Runs with RPBE in GPAW 26.7.0 are used to find the share of Ga replaced by Al at which GaInP2 (P3m1) reaches a band gap of 1.014 eV. A deviation of up to 0.010 eV is accepted. The crystal structures were relaxed beforehand with PBEsol. The settings available for runs are 0, 25, 50, 75 and 100 %, and no others.

The first run, at 25 %, gives 1.050 eV.

This is too high. One run does not show which way to go. A second run at 0 % gives 1.016 eV. The tolerance is met, so the search ends. It took two runs in total.